### AlCdSbTe (R3m) and share of Al replaced by Ga: a step-by-step search for a wanted lattice parameter c

Here we search for the share of Al replaced by Ga that brings the lattice parameter c of AlCdSbTe (R3m) to 7.873 Å, to within 0.001 Å. Each trial is a calculation with r2SCAN in the unnamed code. Only 0, 33.3, 66.7 and 100 % are available as settings for the runs, and any answer must be chosen from among them.

At 0 %, the starting point of the search, the result is 7.858 Å.

Since the first run sat at the edge of the available settings and its value was too low, all remaining candidates lie on one side. Of these, 66.7 % comes next, and it gives 7.873 Å.

The result lies within the tolerance, which means the search is finished. Reaching 7.873 Å took two runs.